At what biaxial strain in the (010) plane does the band gap of In6Te2Se3S (Cm) reach 0.33 eV, to within 0.01 eV? We answer this with calculations using PBE+D3 in CP2K. The atomic positions and cell shapes come from an earlier relaxation with PBE+D3(BJ). Only the settings -4.5, -3, -1.5 and 0 % are open to calculation, and no values in between can be tried.

At -1.5 %, the starting point, the result is 0.30 eV. The value is too low, but from one run we cannot tell the direction. So we try -3 %, which gives 0.24 eV.

The result moved the wrong way, so the next run is at 0 %, in the opposite direction. It gives 0.33 eV. The search is finished, since this value is close enough to 0.33 eV. It took three runs.